Question: which of these 10 iridium-doped crystals reaches a change in volume per atom of -0.29 %, within 0.03 %? We answer it with PET-OMAD-S in UPET 0.3.1, one candidate per run. The table below shows the distance to the site's neighbours for each candidate. These values come from earlier calculations.

| candidate | crystal structure | defect | mean distance to neighbours (Å) |
|---|---|---|---|
| RuO2 | P4_2/mnm | Ir-doped, cell of 24 atoms | 1.97 |
| Ag | fcc | Ir-doped, cell of 27 atoms | 2.84 |
| In2Pt | antifluorite | Ir-doped, cell of 24 atoms | 2.73 |
| Co3RhSi4 | R3 | Ir-doped, +1.6% biaxial strain in the (0001) plane, cell of 32 atoms | 2.61 |
| AgOsS3 | R3c | Ir-doped, cell of 30 atoms | 2.39 |
| ZrPtSi2 | Pmn2_1 | Ir-doped, cell of 32 atoms | 2.53 |
| NiRuGe2 | Pmn2_1 | Ir-doped, cell of 32 atoms | 2.49 |
| Al2NiAgRu | I4mm | Ir-doped, cell of 25 atoms | 2.66 |
| BaSi2 | Pnma | Ir-doped, cell of 24 atoms | 2.46 |
| AlRh | CsCl type | Ir-doped, cell of 32 atoms | 2.58 |

For iridium-doped crystals, earlier results show that a larger distance to the site's neighbours mostly goes with a smaller change in volume per atom. We use this to pick the next candidate. For Ir-doped RuO2, the first candidate, the change in volume per atom is 0.28 %. The result is too high. Next comes a crystal with a larger distance to the site's neighbours. We take Ir-doped BaSi2 (2.46 Å) and get -0.49 %. We draw a straight line through the last two results. It points to a distance to the site's neighbours of about 2.33 Å. The closest remaining crystal is Ir-doped AgOsS3 (2.39 Å). Its result is 0.18 %. After three runs, no crystal was found. The results point to a distance to the site's neighbours from 2.39 Å to 2.46 Å. None of the remaining candidates falls in this window. Ir-doped BaSi2 came closest, at -0.49 %.